Using PBEsol in Quantum ESPRESSO 7.5, we calculate the density of 10 crystals that contain arsenic one at a time until one lies within 0.08 g/cm³ of 4.04 g/cm³. Below, the candidates are listed with their known mean atomic mass.

\begin{tabular}{lrr}
\hline
candidate & structure & mean atomic mass (u) \\
\hline
AlIn3As4 & Pm & 83.89 \\
BaNbMnAs2 & I-4m2 & 87.00 \\
In3SbAsP & Cm & 95.35 \\
Al2In2AsP3 & Pmm2 & 56.43 \\
Al6AsP5 & P-4m2 & 32.64 \\
Sr3AsCl3 & Pm-3m & 63.45 \\
Al2GaAsN4 & Pm & 31.83 \\
Al2GaSb3As4P2 & Cm & 70.88 \\
Ga2SbAs & R3m & 84.03 \\
Al2GaSbAs2 & I-4m2 & 65.88 \\
\hline
\end{tabular}

The search is guided by earlier results for crystals that contain arsenic: where the mean atomic mass is higher, the density is mostly higher too.

1. We start with Al2GaSbAs2 and obtain a density of 4.41 g/cm³.
2. The result exceeds the target. We pick a crystal with a lower mean atomic mass, Al2In2AsP3 at 56.43 u, and obtain 4.02 g/cm³.

This crystal meets the target of 4.04 g/cm³, and the search stops here.